Among 9 crystals of space group P4/mmm, I searched for one with an entropy at 298 K of 40 J/(K·mol of atoms), within 1 J/(K·mol of atoms). The calculations used PET-OMAD-S in UPET, one candidate per run. The candidates and their known mean atomic mass:

| candidate | mean atomic mass (u) |
|---|---|
| CaCdF4 | 38.08 |
| NiCu2Hg | 96.59 |
| LuTiN2 | 62.71 |
| SrCaF4 | 33.95 |
| Ta3Nb | 158.94 |
| ZnNiAu2 | 129.50 |
| Mg4SiSn | 40.67 |
| LiScPd2 | 66.18 |
| Al3Cu | 36.12 |

Among crystals of space group P4/mmm, a higher mean atomic mass mostly goes with a higher entropy at 298 K. That is what earlier results show. It guided my choice here.

I started with LiScPd2, which gives 32 J/(K·mol of atoms). Too low, so I picked ZnNiAu2, whose mean atomic mass is higher at 129.50 u. Its result is 40 J/(K·mol of atoms). This is the one. The search among the crystals stops here.